### Which biaxial strain in the (0001) plane gives BaSr3F8 (R-3m) the required band gap

We search for the biaxial strain in the (0001) plane that brings the band gap of BaSr3F8 (R-3m) to 6.80 eV within 0.01 eV, using PBEsol in Quantum ESPRESSO. We can run calculations only at -1, -0.5, 0, +0.5 and +1 %.

A first calculation at 0 % returns 6.74 eV. The value falls short of the target. A single run gives no direction, so we try +0.5 % next and get 6.71 eV. The linear estimate from the last two runs puts the target near -1.00 %. We run the closest setting, -1 %, and get 6.80 eV. That result meets the tolerance, and the search ends after three runs.